Progress report: biaxial strain in the (010) plane and the minimum direct gap of TiWO5 (Pmn2_1)

My target is a minimum direct gap of 1.34 eV for TiWO5 (Pmn2_1), with a tolerance of 0.02 eV. I vary the biaxial strain in the (010) plane and calculate each setting with PBE in VASP. The crystal structures used here had already been relaxed with PBEsol before I ran these calculations. For this question I am limited to the settings -1, -0.5, 0, +0.5 and +1 %, and I cannot place runs between them.

My first calculation was at 0 %. The result is 1.42 eV.

The result lies above the target. To find out which way to go, I added a run at −1 %, with a result of 1.60 eV.

Drawing a straight line through the last two results, I estimate the target at roughly +0.44 %. I ran the closest available setting, +0.5 %, and got 1.34 eV.

This meets the target within the tolerance, so I concluded the search after three runs.